Which of these 15 crystals that contain magnesium has an elastic constant C33 of 181 GPa? We accept anything within 8 GPa and check candidates one by one with PBEsol calculations in the unnamed plane-wave code.

From earlier calculations, we already know the formation energy of each candidate:

```json
[
  {"candidate": "MgHfSe3", "structure": "R-3", "formation energy (eV/atom)": -1.2349},
  {"candidate": "MgHfO3", "structure": "R-3", "formation energy (eV/atom)": -3.1917},
  {"candidate": "MgZnSe2", "structure": "R3m", "formation energy (eV/atom)": -0.9220},
  {"candidate": "Mg8TeSe4S3", "structure": "R-3m", "formation energy (eV/atom)": -1.2514},
  {"candidate": "MgAg2SiSe4", "structure": "I-42m", "formation energy (eV/atom)": -0.4695},
  {"candidate": "Mg4ZnCd3Te8", "structure": "R3m", "formation energy (eV/atom)": -0.5962},
  {"candidate": "Mg2GaCuSe4", "structure": "I-42m", "formation energy (eV/atom)": -0.8069},
  {"candidate": "MgZnGe2O6", "structure": "R3", "formation energy (eV/atom)": -1.9385},
  {"candidate": "MgHgS2", "structure": "I-42d", "formation energy (eV/atom)": -0.8055},
  {"candidate": "MgTiO3", "structure": "R-3", "formation energy (eV/atom)": -3.0388},
  {"candidate": "MgCdO2", "structure": "P3m1", "formation energy (eV/atom)": -1.7958},
  {"candidate": "MgGeN2", "structure": "I-42d", "formation energy (eV/atom)": -0.6497},
  {"candidate": "Mg2SiGeO6", "structure": "R3", "formation energy (eV/atom)": -2.5171},
  {"candidate": "Mg4TeSe2S", "structure": "P3m1", "formation energy (eV/atom)": -1.1450},
  {"candidate": "Mg8Te3Se4S", "structure": "R-3m", "formation energy (eV/atom)": -1.0786}
]
```

To choose the next candidate, we lean on earlier results for crystals that contain magnesium, which show that those with a higher formation energy mostly have a lower elastic constant C33.

We start with MgHfSe3, and its elastic constant C33 comes out as 102 GPa. This is below the target. The next crystal is MgZnGe2O6, whose formation energy of −1.9385 eV/atom is lower. It gives 271 GPa. The linear estimate from the last two results is a formation energy of about −1.5638 eV/atom. We take MgCdO2 (−1.7958 eV/atom), the closest one left, and get 185 GPa. This result is close enough to 181 GPa, which makes it the crystal we were after.